**Finding the strain along [111] under uniaxial stress that gives Cs2SeBr6 (Fm-3m) its wanted transverse strain**

At which strain along [111] under uniaxial stress does the transverse strain of Cs2SeBr6 (Fm-3m) reach -0.45 %, within 0.05 %? Calculations with PBEsol in VASP 6.6.1 answer this. The available runs use -2.4, -1.2, +1.2 and +2.4 %, and nothing lies in between.

At -2.4 %, the first calculation yields 0.61 %. So far the value is too high. We know that a crystal that is stretched in one direction usually shrinks across it. This points to -1.2 % as the next setting, and it yields 0.27 %. Drawing a straight line through the last two results, we expect the target at about +1.3 %. The closest setting we can use is +1.2 %, which yields -0.23 %. From a straight line through the last two points, the target lies at about +2.3 %. The nearest setting, +2.4 %, gives -0.43 %. This meets the target of -0.45 % within the tolerance, after four runs in total.

The table lists each of these runs in turn, from first to last.

| strain (%) | transverse strain (%) |
|---|---|
| -2.4 | 0.61 |
| -1.2 | 0.27 |
| 1.2 | -0.23 |
| 2.4 | -0.43 |